The mean nearest-neighbour distance of Co3NiIr2 (C2/m) was to be brought to 2.524 Å, within 0.001 Å, by choice of the strain along [001] under uniaxial stress. The runs used SevenNet-0 in SevenNet 0.13.0. Only the settings -1.2, 0, +1.2 and +2.4 % were available for the runs.

A first run at 0 % gave 2.522 Å. The value was too low. With only one run, the direction was unknown, so a second run followed at +1.2 %, giving 2.518 Å.

Since the last step went the wrong way, -1.2 %, on the opposite side, was tried next. It gave 2.524 Å. That met the target of 2.524 Å within the tolerance, so the search stopped.